The mean nearest-neighbour distance of CdHgS2 (R3m) is to be brought to 2.549 Å (tolerance 0.002 Å) by varying the biaxial strain in the (0001) plane. Each run uses PET-OMAD-S in UPET. Settings that can be run are limited to -2.4, -1.2, 0, +1.2 and +2.4 %.

Initial setting 0 %. Result: 2.529 Å. With the value too low, +2.4 % is taken next, since stretching a crystal usually moves its atoms apart. Obtained: 2.548 Å. That meets the target 2.549 Å within tolerance. Search stopped after two runs.